The aim is to find the pressure at which GaCuO2 (R-3m) has a maximum zone-centre phonon frequency without LO shift of 730.5 cm⁻¹, within 2.0 cm⁻¹. Each run is a PBEsol calculation in the unnamed code. The available settings are 0, 2.5, 5, 7.5 and 10 GPa, and no others can be run.

The first run, at 0 GPa, gives 705.3 cm⁻¹. The result of the first run, taken at an end of the available settings, is too low. This leaves the settings on one side only. With 2.5 GPa, the calculation gives 718.2 cm⁻¹. Drawing a straight line through the last two results puts the target near 4.9 GPa. The next run is at 5 GPa, the nearest setting available, and gives 730.5 cm⁻¹. This is within the tolerance, and the search ends after three runs.